There are 12 candidates, all of them crystals of three elements. We want one with a band gap of 5.7 eV, accurate to 0.2 eV. The calculations use mBJ, run in VASP 6.6.1. The crystal structures were relaxed beforehand with r2SCAN. The mean atomic mass of each candidate is already known. It is listed below.

```
candidate  structure  mean atomic mass (u)
Sc3AlN4       P2_1/m                 27.23
WSnO5             Cm                 54.65
BaAgAs      P6_3/mmc                106.71
HfSn3O8         C222                 55.22
MgTiO3          P4mm                 24.03
ScPO4       I4_1/amd                 23.32
Sc3AlN4         C2/m                 27.23
BSbO4         P3_121                 32.76
Cd8Se5S3        C2/m                 86.89
MnCdSe2           Cm                 81.32
CdZnS2         F-43m                 60.48
GeSn2Te3       P-3m1                115.47
```

We can use a trend found in earlier results for crystals of three elements. In these crystals, the band gap is mostly smaller where the mean atomic mass is higher. That guides our choice.

Step 1: calculate Sc3AlN4 (P2_1/m). The result is 1.3 eV. This is too low. So we choose a crystal with a lower mean atomic mass: ScPO4, with 23.32 u. It gives 5.7 eV. That completes the search. The answer is ScPO4, at 5.7 eV, after two runs.